Question: at which pressure does the density of WMoTe2Se2 (P3m1) reach 9.35 g/cm³, within 0.03 g/cm³? Calculations with PET-OMat-S+D3(BJ) in UPET answer it. Calculations can be done at 0, 1.5, 3 and 4.5 GPa and at no other settings.

The first run, at 0 GPa, gives 8.74 g/cm³. Pressure raises the density. With the current value too low, the next setting is 1.5 GPa, which yields 8.96 g/cm³. A straight line through the two latest runs hits the target at about 4.2 GPa. At 4.5 GPa, the nearest available setting, the result is 9.33 g/cm³. This is within tolerance of the target, so the search ends.